### Search for a target elastic constant C11 among crystals that contain bismuth

The aim is to find, among 15 crystals that contain bismuth, one with an elastic constant C11 of 258 GPa to within 8 GPa. Candidates are calculated one after another using MACE-MPA-0 in MACE. For each candidate, the mean nearest-neighbour distance is known from earlier calculations and is given here.

| candidate | structure | mean nearest-neighbour distance (Å) |
|---|---|---|
| Sc2FeBiO6 | R3 | 2.084 |
| LaRu2BiO6 | R3 | 2.129 |
| MgTiNi2Bi2 | R3m | 2.610 |
| GaInBi2Se6 | P-6m2 | 2.709 |
| PdPtBiSb | P3m1 | 2.784 |
| Al4Bi3AsO12 | R3m | 1.922 |
| Ni4Bi3Sb | P-6m2 | 2.654 |
| Na2VBiO6 | R3 | 2.018 |
| CsLaBi | I4/mmm | 3.618 |
| CsBi2 | cubic Laves | 3.663 |
| TiAl2BiO6 | R3 | 1.964 |
| YBi2ClO4 | P4/mmm | 2.418 |
| YBi | rock salt | 3.175 |
| Ca3BiAs2P | P-6m2 | 2.798 |
| Ca6SiBiN2 | Fm-3m | 2.660 |

For crystals that contain bismuth, earlier results indicate that the elastic constant C11 is mostly lower where the mean nearest-neighbour distance is larger. This trend guides the choice.

1. First in line is PdPtBiSb. Its calculated elastic constant C11 is 137 GPa.
2. Since the result falls short of the target, the next candidate is TiAl2BiO6, with a smaller mean nearest-neighbour distance of 1.964 Å. Its result is 290 GPa.
3. A straight line through the last two results places the target at a mean nearest-neighbour distance of about 2.136 Å. Of the remaining candidates, LaRu2BiO6 comes closest (2.129 Å), and it gives 244 GPa.
4. Joining the last two results by a straight line gives a mean nearest-neighbour distance of roughly 2.079 Å for the target. With a mean nearest-neighbour distance of 2.084 Å, Sc2FeBiO6 is the closest of those left, and its result is 254 GPa.

Since its value falls within the tolerance, this crystal is the one sought.